Using Quantum ESPRESSO with PBE, the band gap is calculated for one of 13 crystals that contain aluminium after another, until one comes within 0.20 eV of 1.29 eV.

The mean atomic mass of each candidate is already known and listed below.

<table>
<tr><th>candidate</th><th>mean atomic mass (u)</th></tr>
<tr><td>Nb3Al3N8 (R-3m)</td><td>33.7</td></tr>
<tr><td>LaLuAl2O6 (P4/mmm)</td><td>46.4</td></tr>
<tr><td>AlB5N6 (R3)</td><td>13.8</td></tr>
<tr><td>Al2NiAg (R3m)</td><td>55.1</td></tr>
<tr><td>AlGaCu2Te4 (I-4)</td><td>91.8</td></tr>
<tr><td>Y2AlGaIn2N6 (Pm)</td><td>49.0</td></tr>
<tr><td>NbAlO4 (Cmc2_1)</td><td>30.6</td></tr>
<tr><td>Al3GaSb2AsP (Pm)</td><td>62.5</td></tr>
<tr><td>Al3Ga5N8 (Cm)</td><td>33.9</td></tr>
<tr><td>Mn2Al4NiHg (Pmmm)</td><td>59.6</td></tr>
<tr><td>Ca2NbAlO6 (P4/mmm)</td><td>29.6</td></tr>
<tr><td>Sc2AlGaN4 (Cm)</td><td>30.3</td></tr>
<tr><td>AlGa2P3O12 (C2)</td><td>25.1</td></tr>
</table>

Among crystals that contain aluminium, a higher mean atomic mass has mostly gone with a smaller band gap in earlier results. That is a useful guide for picking the next candidate.

The first crystal calculated is NbAlO4. Its band gap is 3.17 eV.

To bring the value down, a crystal with a higher mean atomic mass is needed. Al2NiAg, with a mean atomic mass of 55.1 u, gives 0.00 eV.

A straight line through the last two results puts the target at a mean atomic mass of about 45.1 u. Of the candidates left, LaLuAl2O6 comes nearest, at 46.4 u, and gives 3.27 eV.

A linear estimate based on the last two results gives a mean atomic mass of about 51.7 u. Since Y2AlGaIn2N6 is nearest among those left, at 49.0 u, it is calculated next and gives 1.24 eV.

That matches 1.29 eV within the tolerance, so this crystal is the one sought, found after four runs.